## Tuning the mean nearest-neighbour distance of GaIn2N3 (P-3m1) by biaxial strain in the (0001) plane

Calculations with MACE-MPA-0, carried out in MACE 0.3.16, are used to find the biaxial strain in the (0001) plane at which GaIn2N3 (P-3m1) has a mean nearest-neighbour distance of 2.296 Å, to within 0.002 Å. At settings other than 0, +1, +2 and +3 %, no runs could be done.

The first run, at 0 %, gives 2.258 Å. It is known that stretching a crystal usually moves its atoms apart. With the current value too low, the search therefore moves to +2 %, where the result is 2.283 Å. Drawing a straight line through the two most recent results gives an estimate of about +3.0 %. At the nearest available setting, +3 %, the value is 2.295 Å. This lies within the tolerance, and the search ends after three runs.

The runs described above are listed below in the order in which they were carried out.

```
strain (%)	mean nearest-neighbour distance (Å)
0	2.258
2	2.283
3	2.295
```